Using PBE+D3(BJ) in SIESTA 5.4.2, we look for the biaxial strain in the (110) plane that gives SrF2 (fluorite) a strain normal to the plane of −0.70 %, within 0.10 %. Calculations are available only at the following settings: -1.6, -0.8, +0.8 and +1.6 %.

We begin at −1.6 % and obtain 1.40 %. The value so far is too high. Since a crystal that is stretched in a plane usually gets thinner across it, the next setting lies on the side that corrects this, and it is −0.8 %. It gives 0.68 %. A straight line through the last two runs reaches the target at about +0.73 %. The nearest setting available is +0.8 %, which gives −0.73 %. That is within the tolerance, and the search stops here.

All runs discussed so far are collected in the following table, in the order in which they were carried out.

| strain (%) | normal strain (%) |
|---|---|
| −1.6 | 1.40 |
| −0.8 | 0.68 |
| 0.8 | −0.73 |